Search across 12 crystals of three elements. Target mean nearest-neighbour distance: 2.8165 Å ± 0.0100 Å. Each candidate is run with MACE-MPA-0 in MACE. The table lists the known mean atomic mass of each candidate.

| candidate | structure | mean atomic mass (u) |
|---|---|---|
| FeCoSn2 | P6/mmm | 88.05 |
| YCoNi4 | Cmmm | 63.77 |
| AgAu2Sn | P-6m2 | 155.13 |
| ScAgS2 | I-42d | 54.24 |
| LiAlSi | half-Heusler | 20.67 |
| Zr2TiSe6 | Immm | 78.24 |
| FeAuIr6 | P4/mmm | 175.77 |
| SrSnPb2 | P4/mmm | 155.18 |
| MnAlCo2 | P4/mmm | 49.95 |
| TaNbW2 | P4/mmm | 160.38 |
| TiFe3N | Pm-3m | 45.88 |
| Si3Ge4Sn | P-43m | 61.69 |

Earlier results on crystals of three elements show a trend: where mean atomic mass is higher, mean nearest-neighbour distance is mostly larger. Candidates are chosen with this in mind.

Run 1, Si3Ge4Sn: 2.4512 Å. Result too low. Next candidate FeCoSn2, mean atomic mass 88.05 u, higher than before. Result 2.6239 Å. This lies below the target. A crystal with a higher mean atomic mass is tried next: AgAu2Sn, at 155.13 u. The result is 2.8196 Å. This crystal meets the target within tolerance. The search stops here.